# Tuning the density of Ti (P6/mmm) by biaxial strain in the (0001) plane

This search looks for the biaxial strain in the (0001) plane that gives Ti (P6/mmm) a density of 4.90 g/cm³, within 0.01 g/cm³. All runs use PBEsol in the unnamed code. Calculations can be done for -1.5, -1, -0.5 and 0 % and for no other settings.

Run 1, at 0 %: 4.83 g/cm³.

Stretching a crystal usually lowers its density. The value so far is too low. So -1 % is tried next. It gives 4.90 g/cm³.

The target was 4.90 g/cm³. This result is within the tolerance. No further runs are needed.